**Target volume per atom for AlCu (C2/m): search over biaxial strain in the (001) plane**

This search targets a volume per atom of 12.912 Å³, within 0.040 Å³, for AlCu (C2/m), varying the biaxial strain in the (001) plane. All runs use LDA in GPAW. Calculations are available only at the following settings: -2.4, -1.2, 0, +1.2 and +2.4 %.

A first calculation at 0 % gives 13.249 Å³. It is known that stretching a crystal usually gives it more volume. As the value was too high, the search moved to −2.4 %, and the result was 12.927 Å³. This lies within the tolerance of the target value, and the search ends here.